The aim is to find, among 11 crystals that contain gallium, a crystal with an effective hole mass of 0.19 mₑ, accepted within 0.02 mₑ. Each candidate is calculated separately with PBEsol, using GPAW.

Earlier calculations provide the minimum direct gap for every candidate, as shown in the following table.

| candidate | structure | minimum direct gap (eV) |
|---|---|---|
| Al2Ga5InAs8 | Cm | 0.39 |
| LiGa2CuSe4 | I-4 | 0.89 |
| Rb2GaInSe4 | I-42m | 1.93 |
| Cs2LiGaCl6 | R-3m | 3.06 |
| Al5Ga2InSb2As6 | Pm | 0.60 |
| Ba4Y2ScGaSe10 | Cm | 1.03 |
| Ga2CS | R3m | 1.13 |
| AlGaCdTe4 | I-4 | 1.48 |
| SrGaSnH | P3m1 | 0.63 |
| AlGaCdS4 | I-4 | 2.36 |
| GaAl3As4 | P-43m | 1.22 |

In earlier results for crystals that contain gallium, the effective hole mass mostly rises with the minimum direct gap, so that a larger minimum direct gap goes with a larger effective hole mass. The candidates are chosen accordingly. The first calculation is for Rb2GaInSe4. Its effective hole mass comes out as 0.57 mₑ. Because the value is too high, the search turns to GaAl3As4, which has a smaller minimum direct gap (1.22 eV). The calculation gives 0.19 mₑ. GaAl3As4 meets the target with 0.19 mₑ, after two runs.